## Screening crystals with the cubic perovskite structure for a prescribed maximum zone-centre phonon frequency without LO shift

Among 9 crystals with the cubic perovskite structure, we seek one with a maximum zone-centre phonon frequency without LO shift of 401.84 cm⁻¹ within 10.00 cm⁻¹. The maximum zone-centre phonon frequency without LO shift is calculated for one candidate at a time with WC in SIESTA 5.4.2.

Earlier calculations provide the volume per atom for every candidate, as summarised in the following table.

| candidate | volume per atom (Å³) |
|---|---|
| CaTiO3 | 11.36 |
| SrZrO3 | 14.14 |
| SrTiO3 | 11.85 |
| BaMoO3 | 13.05 |
| CsCaF3 | 17.84 |
| CsCdF3 | 17.42 |
| LaAlO3 | 10.83 |
| SrHfO3 | 13.79 |
| CaSnO3 | 13.27 |

For crystals with the cubic perovskite structure, prior data suggest that the volume per atom and the maximum zone-centre phonon frequency without LO shift move in opposite directions: a larger volume per atom mostly coincides with a lower maximum zone-centre phonon frequency without LO shift. This relation is used to guide the search.

1. We begin with CsCaF3, for which the maximum zone-centre phonon frequency without LO shift comes out as 387.96 cm⁻¹.
2. With the result too low, CsCdF3 is selected for its smaller volume per atom (17.42 Å³). Its calculated value is 399.88 cm⁻¹.

Its result meets the target of 401.84 cm⁻¹, so this is the crystal that was looked for.